Which of 11 crystals of space group Cm has a bulk modulus of 111.28 GPa, within 4.00 GPa? We calculated the bulk modulus with MACE-MPA-0+D3(BJ) in MACE, one candidate at a time.

The following table gives the volume per atom of the candidates, taken from earlier calculations.

```
candidate   volume per atom (Å³)
Cd4Te2SeS                 30.886
Cd4HgTe5                  35.144
W2MoSeS5                  18.096
Bi2I3Br3                  39.976
Ba2CuAgO3                 22.196
Al6SbAs3P2                22.612
HfIn2SiO7                 13.775
LuGa3O6                   11.795
HfPtSnS6                  20.690
MgZn2Be2O5                 9.680
Al2In3As5                 26.028
```

The choice of candidates was guided by earlier results for crystals of space group Cm, in which a larger volume per atom mostly goes with a lower bulk modulus. We began with MgZn2Be2O5, for which the bulk modulus is 144.17 GPa. With the value above the target, the search moved to HfIn2SiO7, a crystal with a larger volume per atom (13.775 Å³), which gives 111.24 GPa. The result lies within the tolerance, and this crystal is therefore the one sought.